The aim is to find which of 10 crystals that contain bismuth has a Young's modulus of 24 GPa, within 6 GPa. The Young's modulus is calculated for one candidate at a time with MACE-MPA-0 in MACE 0.3.16.

Earlier calculations give the volume per atom for every candidate, as shown in the following table.

```
candidate	volume per atom (Å³)
Ba2FeBiO6 (Fm-3m)	14.79
InAg5BiO6 (P312)	15.44
HgSiBiN (P3m1)	23.42
AlGa3Bi3P (Pmm2)	29.37
GaBi2SbTe6 (Cm)	33.90
BiSbS2O2 (Cmmm)	19.67
Li2VBiO6 (R3)	11.34
Rb6BiAs (P4/mmm)	42.44
GeBiSbTe4 (C2/m)	31.29
Y2TaBiO7 (Imma)	14.24
```

The candidates are crystals that contain bismuth. For such crystals that contain bismuth, earlier results link a larger volume per atom with a lower Young's modulus in most cases. The choice relies on this link.

For the first candidate, Li2VBiO6, the Young's modulus comes out as 84 GPa. The value exceeds the target, so the search moves to a larger volume per atom. BiSbS2O2, at 19.67 Å³, gives 80 GPa. To bring the value down, AlGa3Bi3P is calculated next, with a larger volume per atom of 29.37 Å³. It yields 45 GPa. Fitting a straight line to the last two points gives a target volume per atom near 35.19 Å³. GaBi2SbTe6, with 33.90 Å³, is the nearest candidate left and gives 20 GPa. This is within the tolerance. The search ends after four runs with this crystal.